At what biaxial strain in the (001) plane does the band gap of YScSi2O7 (C2) reach 6.01 eV, to within 0.04 eV? We answer this with calculations using HSE03 in the unnamed plane-wave code. It should be borne in mind that the atomic positions and cell shapes come from a prior relaxation with r2SCAN. It should be borne in mind that the computations are limited to 0, +1.2, +2.4 and +3.6 %.

At 0 % the calculation gives 6.39 eV. The opening run, at an extreme setting, gave too high a value. That leaves settings on a single side. Next is +1.2 %, with a result of 6.29 eV. A straight line through the last two runs reaches the target at about +4.6 %. The nearest available setting is +3.6 %, which gives 5.93 eV. With the target bracketed by +1.2 % and +3.6 %, the next trial is at +2.4 %, which returns 6.13 eV. The search therefore ends without a setting that satisfies the tolerance. Settings +2.4 % and +3.6 % are neighbours and their results bracket 6.01 eV, yet both miss it by too much. The best we can offer is +3.6 %, with 5.93 eV, and a linear estimate puts the target at about +3.1 %.